At which biaxial strain in the (010) plane does the mean nearest-neighbour distance of TiNbVMoSi4 (Pmm2) reach 2.5603 Å, to within 0.0006 Å? Calculations with PBEsol in VASP answer this. Calculations are limited to -2.4, -1.2, 0, +1.2 and +2.4 %.

The search begins at +2.4 %, which gives 2.5479 Å. Since the first run sat at the edge of the available settings and its value was too low, the remaining settings all lie on one side. Of these, +1.2 % is tried next and gives 2.5524 Å. Drawing a straight line through the last two results puts the target near −0.9 %. At −1.2 %, the nearest available, the value is 2.5587 Å. The step was in the right direction but fell short. A run at −2.4 % gives 2.5601 Å. This lies close enough to the target of 2.5603 Å, and the search stops after four runs.